The question was at which biaxial strain in the (001) plane the density of CrWSi2Ge2 (Amm2) would reach 8.67 g/cm³, within 0.02 g/cm³, and we answered it with r2SCAN+SOC calculations in the unnamed code. Only the settings 0, +1, +2 and +3 % are admissible for the calculations.

We started at +1 % and got 8.80 g/cm³. At this point the value was too high. We knew that stretching a crystal usually lowers its density, so we moved to +2 %, which gave 8.66 g/cm³. So we had hit the target within the tolerance and stopped. Interpolated between the runs, the exact value of 8.67 g/cm³ sat at about +1.93 %.